## Finding the biaxial strain in the (100) plane that gives Na2NiH4Se2O10 (P-1) the volume per atom we want

We want the biaxial strain in the (100) plane at which the volume per atom of Na2NiH4Se2O10 (P-1) reaches 11.06 Å³, within 0.03 Å³, and we find it with PBE calculations in VASP 6.6.1. Here the calculations cover -2, -1, 0, +1 and +2 % and no other settings.

Running first at 0 %, we get 11.19 Å³. Right now we are too high. Here the physics helps: stretching a crystal usually gives it more volume. That points us to -1 %, which gives 11.06 Å³. That falls inside the tolerance around the target, and we are done after two runs.